Screening crystals that contain sulfur for a given longitudinal speed of sound

Here is how I searched 10 crystals that contain sulfur for a longitudinal speed of sound of 4.204 km/s, to within 0.100 km/s. Each candidate was calculated separately with MACE-MPA-0+D3(BJ) in MACE 0.3.16.

I already had the mean atomic mass for all of them:

```
candidate   structure  mean atomic mass (u)
KYS2             R-3m                    48
LiNbSO           C2/m                    37
Zn3Cd2HgS6       P3m1                    68
Li4Sn2S5O          Cm                    37
CaS         rock salt                    36
ZnCd4HgS6          Pm                    76
Na3AsS4         I-43m                    34
Al2GaInS6          R3                    43
CuAgS            Cmcm                    68
Sn4TeSeS6         R3m                    73
```

Among crystals that contain sulfur, a higher mean atomic mass has mostly gone with a lower longitudinal speed of sound in earlier results. I let that steer which candidate to try. I started with LiNbSO, whose longitudinal speed of sound came out at 6.317 km/s. That was too high. I tried Zn3Cd2HgS6 next, with a mean atomic mass of 68 u, which is higher, and found 4.239 km/s. So this one fits, and I did not need to look further.